Selection among crystals that contain tungsten of a crystal with a prescribed mean nearest-neighbour distance

The following question is considered: which of 11 crystals that contain tungsten has a mean nearest-neighbour distance of 1.74 Å, within 0.03 Å? The mean nearest-neighbour distance is obtained with SevenNet-l3i5 in SevenNet, one candidate after another. For all candidates the mean atomic mass is known in advance. The values are given in the following table.

```
candidate   structure  mean atomic mass (u)
Hf2VWO8          C222                    60
TaW3Si8          Pmmm                    80
NiPdW2           Pmmm                   133
WSi2PbO8         Pmmm                    48
TaWMo            Fmm2                   154
TaWSi3Ge         P4mm                    87
NbVW2              Cm                   128
WMoN2          Pmc2_1                    77
TiW6             C2/m                   164
WSiO5            I4mm                    42
Ta2W2Si7Ge         Pm                    83
```

The choice is guided by a trend seen in earlier results for crystals that contain tungsten: among them, a higher mean atomic mass mostly goes with a larger mean nearest-neighbour distance.

For the first candidate, NiPdW2, the calculation gives 2.65 Å.

The value is too high. The next candidate is therefore WSiO5, whose mean atomic mass is lower, at 42 u, and for which 1.74 Å is obtained.

The target of 1.74 Å is met within the tolerance, and the search among the crystals ends here.